Screening crystals of space group P3m1 that contain phosphorus by minimum optical phonon frequency

Which of 13 crystals of space group P3m1 that contain phosphorus has a minimum optical phonon frequency of 76.9 cm⁻¹, within 3.0 cm⁻¹? We calculate the minimum optical phonon frequency with PBE in Quantum ESPRESSO, one candidate after another. Previous calculations already determine the mean nearest-neighbour distance for every candidate, which the table summarises.

```
candidate  mean nearest-neighbour distance (Å)
In3As2P                                  2.628
GaBPN                                    1.785
Mg2PBr                                   2.587
B3SbAsP                                  2.050
MgSnP2                                   2.508
AlGaPN                                   2.051
Al2InP2N                                 2.267
AlGa2AsP2                                2.402
Mg2PI                                    2.665
Ga3SbP2                                  2.426
Al2InP3                                  2.406
AlInP2                                   2.433
Al3AsP2                                  2.398
```

Earlier results establish a rule that holds for crystals of space group P3m1 that contain phosphorus: as the mean nearest-neighbour distance rises, the minimum optical phonon frequency mostly falls. This rule steers the search. We calculate GaBPN first and obtain 158.3 cm⁻¹. The result is too high. A larger mean nearest-neighbour distance points to AlInP2, with 2.433 Å, and the calculation gives 76.3 cm⁻¹. With this value within the tolerance, the search has found its crystal after two runs.